For W5Mo3 (P2), I searched for the pressure that brings the density to 16.19 g/cm³ ± 0.04 g/cm³. All runs used r2SCAN in GPAW. Only the settings 0, 4, 8, 12 and 16 GPa are open to me for calculations.

The first run, at 0 GPa, gave 15.79 g/cm³. So far the result is too low. It is known that pressure raises the density. On that basis I continued with 8 GPa, which gave 16.20 g/cm³.

The result lies within the tolerance of the target, so no further runs are needed. The exact target of 16.19 g/cm³ corresponds to roughly 7.80 GPa, interpolated between the runs.